For 11 crystals that contain silver, the aim is to find one with a formation energy of -0.49 eV/atom (tolerance 0.02 eV/atom). The formation energy was obtained one candidate at a time, using PBEsol in VASP. Already known for each candidate is the mean atomic mass, as listed here:

| candidate | structure | mean atomic mass (u) |
|---|---|---|
| AgMo | Cmme | 102 |
| AgSbS2 | R-3 | 73 |
| CdAg2SiS4 | I-42m | 61 |
| CuAgAu2Sn2 | Immm | 134 |
| AlAgTe2 | I-42d | 98 |
| MgAgAs | half-Heusler | 69 |
| CsKAgSbCl6 | P4/nmm | 61 |
| NiAgO2 | P-4m2 | 50 |
| ZrAg5 | F-43m | 105 |
| In3Ag2Au | Fmm2 | 126 |
| GaCd2AgTe4 | I-42m | 114 |

The choice was guided by a trend seen in earlier results for crystals that contain silver: a higher mean atomic mass mostly comes with a higher formation energy.

1. CuAgAu2Sn2 was calculated first and gives -0.11 eV/atom.
2. Too high a value is obtained, so the search moves to a lower mean atomic mass. ZrAg5, at 105 u, gives 0.06 eV/atom.
3. With ZrAg5, the value moved away from the target, which the rule of thumb did not predict. Mean atomic mass therefore does not account for everything, and more candidates are tried. As the result is above the target, MgAgAs was chosen next for its lower mean atomic mass (69 u). This gives -0.23 eV/atom.
4. This is too high, so a crystal with a lower mean atomic mass is taken next: NiAgO2, with a mean atomic mass of 50 u. It gives -0.50 eV/atom.

The result lies within tolerance, so this is the crystal being searched for.